# Targeting a prescribed minimum direct gap of Cd4B3SbO10 (Cm) via the biaxial strain in the (010) plane

The target is a minimum direct gap of 2.777 eV ± 0.006 eV for Cd4B3SbO10 (Cm). The biaxial strain in the (010) plane is varied and each setting is evaluated with PBE in GPAW. Calculations are available only at the following settings: -3, -2, -1 and 0 %.

Starting at 0 %, the calculation returns 2.719 eV. With the first result, obtained at the end of the range, lying below the target, the remaining candidates all lie on one side. -1 % follows and yields 2.779 eV.

The setting -1 % yields 2.779 eV, which satisfies the target of 2.777 eV. Two runs were needed. Interpolating between the calculated points, 2.777 eV is reached at about -0.97 %.